Selecting from crystals that contain aluminium by formation energy

The aim is to find, among 16 crystals that contain aluminium, a crystal whose formation energy is −3.1857 eV/atom to within 0.1000 eV/atom. The formation energy was computed with PBEsol in VASP, one candidate at a time.

The table below gives the volume per atom for each candidate, as obtained in earlier calculations.

```json
[
  {"candidate": "YAl3PN3", "structure": "Cm", "volume per atom (Å³)": 14.0},
  {"candidate": "MgAlNO", "structure": "Pmc2_1", "volume per atom (Å³)": 11.2},
  {"candidate": "Al3Ge2", "structure": "P4/mbm", "volume per atom (Å³)": 17.7},
  {"candidate": "Al3BSbAs3", "structure": "Ima2", "volume per atom (Å³)": 21.8},
  {"candidate": "Al2O3", "structure": "R-3c", "volume per atom (Å³)": 8.6},
  {"candidate": "Al2In4Sb3P3", "structure": "Cm", "volume per atom (Å³)": 27.9},
  {"candidate": "Al4RhIr3", "structure": "Im-3m", "volume per atom (Å³)": 13.3},
  {"candidate": "LiHf2AlO6", "structure": "Pmm2", "volume per atom (Å³)": 12.5},
  {"candidate": "ScTiAl2O6", "structure": "P-3m1", "volume per atom (Å³)": 10.1},
  {"candidate": "TiNbAl6", "structure": "C2/m", "volume per atom (Å³)": 15.6},
  {"candidate": "AlGa2PN2", "structure": "I-4m2", "volume per atom (Å³)": 13.5},
  {"candidate": "Al10NiW", "structure": "P312", "volume per atom (Å³)": 15.0},
  {"candidate": "Al6CoNi4Pt", "structure": "P4/mmm", "volume per atom (Å³)": 12.1},
  {"candidate": "AlGaInBiSb4", "structure": "Aem2", "volume per atom (Å³)": 33.6},
  {"candidate": "Ti2TaAl2W3", "structure": "C2", "volume per atom (Å³)": 15.7},
  {"candidate": "InAlSb2", "structure": "P-6m2", "volume per atom (Å³)": 30.7}
]
```

Earlier results for crystals that contain aluminium show that those with a larger volume per atom mostly have a higher formation energy. We use this to guide the choice of candidates.

Starting with YAl3PN3, we obtain a formation energy of −1.2228 eV/atom. The value lies above the target. A crystal with a smaller volume per atom is therefore next: Al2O3, whose volume per atom is 8.6 Å³. It gives −3.1493 eV/atom. The search is complete: this is the crystal being looked for.